### Tuning the density of ScN (rock salt) by biaxial strain in the (001) plane

The task is to find the biaxial strain in the (001) plane at which ScN (rock salt) has a density of 4.32 g/cm³, within 0.01 g/cm³. The runs use PBEsol in CP2K. Only the following settings are available: -1, 0, +1 and +2 %.

A first calculation at 0 % yields 4.38 g/cm³. Because stretching a crystal usually lowers its density and the current value is too high, the next setting to try is +2 %. This yields 4.25 g/cm³. From the last two runs, a straight line puts the target at about +0.9 %. At +1 % the value is 4.32 g/cm³. The target was 4.32 g/cm³. This result is within the tolerance, so the search ends.

The runs described so far are listed below in order.

| strain (%) | density (g/cm³) |
|---|---|
| 0 | 4.38 |
| 2 | 4.25 |
| 1 | 4.32 |